Calculations in GPAW 26.7.0 with PBE0@PBE give the electron affinity of one candidate at a time. The search covers 9 films with (010) faces. The target is 4.01 eV, within 0.04 eV. All structures come from an earlier relaxation with PBE. We start from earlier calculations. They give the following band gap for the candidates.

| candidate | crystal structure | film | band gap (eV) |
|---|---|---|---|
| Pb5SeS4(010) | C2/m | 4.3 Å | 3.109 |
| MgZnCd2Te4(010) | Cm | 6.9 Å | 3.089 |
| Zn2SeS(010) | Pmc2_1 | 13.7 Å | 3.381 |
| TaNbO5(010) | Cm | 9.6 Å | 4.797 |
| Al2GaP3(010) | Imm2 | 11.7 Å | 2.630 |
| Si2GeN4(010) | P2_1/m | 4.5 Å | 2.521 |
| InAlN2(010) | Pmc2_1 | 11.6 Å | 2.661 |
| GaAlN2(010) | Cm | 6.3 Å | 4.206 |
| Ga5AsP4(010) | Cm | 3.9 Å | 3.246 |

The choice is guided by earlier results. In films with (010) faces, a larger band gap mostly comes with a smaller electron affinity.

Candidate one is Pb5SeS4(010). Its calculated electron affinity is 2.61 eV. That is too low. So a crystal with a smaller band gap comes next: Si2GeN4(010), whose band gap is 2.521 eV. It gives 4.64 eV. The linear estimate is a band gap of about 2.703 eV. Nearest among the rest is InAlN2(010), with 2.661 eV. Its result is 3.68 eV. Too low. We move to a smaller band gap and pick Al2GaP3(010) (2.630 eV). The result is 3.73 eV. The search ends here without a match. From the results so far and the rule behind the search, the wanted crystal should have a band gap between 2.521 eV and 2.630 eV. None of the untried candidates falls in that range. The closest result came from Al2GaP3(010), at 3.73 eV.